Which of 10 crystals of space group P3m1 that contain selenium has a formation energy of -0.336 eV/atom, within 0.010 eV/atom? To answer this, candidates are calculated one after another with rev-vdW-DF2 in Quantum ESPRESSO 7.5. Below, the table lists the mean atomic mass of each candidate, which is already known.

| candidate | mean atomic mass (u) |
|---|---|
| Pt3Se5S | 112 |
| MoSn3Te4Se4 | 107 |
| In3GeSbSe7 | 91 |
| Ti2W2Te7Se | 120 |
| TiSn2Se4S2 | 74 |
| MgGe2SnSe5 | 76 |
| TiPt2Se3S3 | 86 |
| Sn5Se7S3 | 83 |
| TaSn2Se4S2 | 89 |
| W2Mo2Te3Se5 | 111 |

Among crystals of space group P3m1 that contain selenium, a higher mean atomic mass has mostly come with a higher formation energy in earlier results. The search used this to decide which candidate to try.

1. The first candidate is TiPt2Se3S3, and its formation energy comes out as -0.676 eV/atom.
2. Because this is too low, we move to a higher mean atomic mass and calculate Ti2W2Te7Se, whose mean atomic mass is 120 u. This gives -0.342 eV/atom.

This is within the tolerance, and the search ended after two runs with this crystal.